# Which of the films with (100) faces that contain oxygen has the wanted electron affinity

Among 12 films with (100) faces that contain oxygen, one is sought whose electron affinity lies within 0.200 eV of 4.821 eV. Candidates are calculated one after the other, using PW91 in SIESTA. The crystal structures had been relaxed with PBEsol before these calculations.

The band gaps of the candidates come from earlier calculations. They are as follows.

| candidate | crystal structure | film | band gap (eV) |
|---|---|---|---|
| SrZrO3(100) | Pnma | 8.7 Å | 3.555 |
| YAlO3(100) | Pnma | 5.3 Å | 3.401 |
| HfO2(100) | – | 7 Å, O at the surface | 3.734 |
| Sr2ZrHfO6(100) | I4/m | 11.5 Å | 3.869 |
| LaTaSi2O8(100) | I-4m2 | 3.4 Å | 1.663 |
| HfSnO4(100) | Cmmm | 10.2 Å | 1.097 |
| Ga2O3(100) | C2/m | 11.9 Å | 2.180 |
| VSnO4(100) | Cmmm | 13.0 Å | 0.350 |
| ZrO2(100) | Pca2_1 | 10.5 Å | 3.514 |
| K4IrO4(100) | I4/m | 7.8 Å | 0.324 |
| In2O3(100) | C2/m | 11.6 Å | 0.767 |
| MgZnO2(100) | Pmn2_1 | 4.9 Å | 2.421 |

Earlier data on films with (100) faces that contain oxygen link the band gap to the electron affinity. A larger band gap there mostly means a smaller electron affinity. This directs the search. Starting with MgZnO2(100) gives 3.171 eV. The result is below the target. The next candidate should have a smaller band gap. HfSnO4(100), at 1.097 eV, gives 6.181 eV. The last two points, joined by a straight line, reach the target near a band gap of 1.695 eV. LaTaSi2O8(100) is the nearest candidate left (1.663 eV). It gives 4.898 eV. The crystal meets the target. No further candidates are needed.